**Matching a set elastic constant C44 within a group of crystals that contain aluminium**

The search looks among 14 crystals that contain aluminium for one with an elastic constant C44 of 33.5 GPa, within 5.0 GPa. Each candidate is calculated in turn with MACE-MPA-0 in MACE 0.3.16. Earlier calculations give the volume per atom of each candidate. The table below lists them.

| candidate | structure | volume per atom (Å³) |
|---|---|---|
| Al2CoCu3 | P4mm | 12.260 |
| TiAl6Co | P-6m2 | 15.488 |
| AlInBAs3 | P3m1 | 22.315 |
| AlInC3N6 | R3c | 12.594 |
| Al2FeCo | Heusler | 11.606 |
| Mg2AlInO5 | P6_3/mmc | 11.715 |
| AlCdNi6C2 | P4/mmm | 11.064 |
| Hf2Al3Rh | R-3m | 16.861 |
| Nb3Al | R-3m | 17.612 |
| TaAl2Ir | I-4m2 | 15.347 |
| ThAl8Fe4 | I4/mmm | 15.015 |
| Al4AsP2N | R3m | 18.672 |
| Al5Cu | R-3c | 15.620 |
| MgAl2O4 | spinel | 9.700 |

Earlier results for crystals that contain aluminium show that those with a larger volume per atom mostly have a lower elastic constant C44. This trend guided the choice of candidates.

The first candidate is Hf2Al3Rh. Its elastic constant C44 is 88.4 GPa. This exceeds the target. Al4AsP2N is chosen next, since its volume per atom of 18.672 Å³ is larger. The result is 34.8 GPa. This crystal is the one sought. The search needed two runs in total.